The aim was to find the biaxial strain in the (100) plane for which Al2Cu (I4/mcm) has a strain normal to the plane of -1.779 %, to a tolerance of 0.400 %. Calculations were carried out with SevenNet-0 in SevenNet 0.13.0. Runs are available at -2.4, -1.2, +1.2 and +2.4 % and at no other settings.

The first calculation, at +2.4 %, gave -3.673 %.

The value obtained so far was too low. Since a crystal that is stretched in a plane usually gets thinner across it, the next run used +1.2 %, which gave -1.847 %. The result is within the tolerance, and no further runs were needed. In total the search took two runs.